Goal: find the pressure at which the lattice parameter b of YSc2GaN4 (Cm) is 3.171 Å, give or take 0.003 Å. The calculations are done with PET-OMat-S+D3(BJ) in UPET. Only a fixed set of settings is available for runs, namely 0, 4, 8, 12 and 16 GPa.

Our first run is at 16 GPa, with a result of 3.125 Å. The value so far is too low. Since pressure usually shortens the lattice parameters, the next setting to try is 8 GPa, and it gives 3.155 Å. The last two runs, joined by a straight line, point to about 3.7 GPa. So we take 4 GPa, the closest available setting, which gives 3.172 Å. This is close enough to the target of 3.171 Å, which ends the search after three runs.

The table below collects every run from this page, in the order they were made.

```
pressure (GPa),b (Å)
16,3.125
8,3.155
4,3.172
```